The density of Ta2SiGe (Pmmm) should come to 11.994 g/cm³, within 0.040 g/cm³. Calculations in VASP with PBE show at which pressure this happens. Runs are possible only at 0, 1.5, 3 and 6 GPa.

The first try uses 6 GPa and yields 12.076 g/cm³. With the value too high, the search turns to 1.5 GPa, because pressure raises the density. The run gives 11.786 g/cm³. The target falls between the values at 1.5 GPa and 6 GPa. A run at 3 GPa, which lies between them, gives 11.885 g/cm³. 3 GPa and 6 GPa sit next to each other in the list of settings. Their results enclose 11.994 g/cm³, but each misses it by more than the tolerance. The search stops here with 6 GPa as the closest, at 12.076 g/cm³. A straight line between the two points crosses the target near 4.7 GPa.